## Which of the films that contain antimony has the required electron affinity

Using the unnamed code at the PBEsol level, we looked for a crystal among 12 films that contain antimony whose electron affinity is 4.05 eV, within 0.07 eV, one calculation at a time.

Previous calculations provide the mean nearest-neighbour distance for every candidate, listed below.

```
candidate           crystal structure    film  mean nearest-neighbour distance (Å)
Ga2InB2Sb5(11-20)                 R3m   4.1 Å                                2.378
AlGaInSb2P(110)                C222_1  17.2 Å                                2.557
Ga3Sb2As(110)                  Cmc2_1   4.1 Å                                2.474
GaInSb2(11-20)                    R3m  11.2 Å                                2.683
Al4SbP3(11-20)                    R3m   9.9 Å                                2.382
Sb4Te3Se3(010)                   C2/m   4.2 Å                                2.638
Li4CuAuSb2(11-20)                 R3m   4.5 Å                                2.592
PbSbS2Br(100)                    C2/m  20.5 Å                                2.670
LiSbO3(11-20)                     R-3  10.4 Å                                1.964
K5Ba2Sb3(100)                  I4/mmm  11.6 Å                                3.465
Al3Ga2SbAs4(11-20)                R3m   4.1 Å                                2.420
K2BiSbTe4(010)                   C2/m  11.2 Å                                3.103
```

Going by earlier results for films that contain antimony, candidates with a larger mean nearest-neighbour distance should mostly have a smaller electron affinity, so the choice is made on that basis. We began with AlGaInSb2P(110), which gives 3.73 eV. Below the target, hence a smaller mean nearest-neighbour distance: Ga2InB2Sb5(11-20), with 2.378 Å, gives 4.01 eV. This meets the target of 4.05 eV, so it is the crystal in question.